## Screening crystals of three elements for a target effective electron mass

Among 11 crystals of three elements, one with an effective electron mass of 0.317 mₑ within 0.050 mₑ is sought. LDA calculations in VASP, one candidate at a time. Prior structure relaxation: PBEsol.

The band gap of the candidates, from earlier calculations:

```
candidate            band gap (eV)
LiNbCl6 (R-3)                1.958
Rb4Br3Cl (Im-3m)             3.979
ScAgO2 (R3m)                 1.875
Cd6SeS5 (P31m)               0.859
YTaO4 (Pmn2_1)               4.328
Ta2Zn2O7 (Fd-3m)             1.556
Zn2Ga2O5 (P6_3/mmc)          1.149
ScTaO4 (Pnc2)                3.507
ZrHf3S8 (I-42m)              0.882
CaPbS2 (R-3m)                1.540
PtSnS4 (Imma)                0.580
```

Among crystals of three elements, those with a larger band gap have mostly had a larger effective electron mass in earlier results, which guides the search. The first candidate, Cd6SeS5, gives 0.095 mₑ. Since the result falls short, the next pick has a larger band gap: CaPbS2 at 1.540 eV, yielding 0.254 mₑ. By a straight line through the last two results, the target lies near a band gap of 1.810 eV. ScAgO2, at 1.875 eV, comes nearest and gives 0.461 mₑ. A straight line through the last two results puts the target at a band gap of about 1.642 eV. Nearest among those left is Ta2Zn2O7 (1.556 eV), giving 0.274 mₑ. Close enough to 0.317 mₑ, so this is the crystal sought.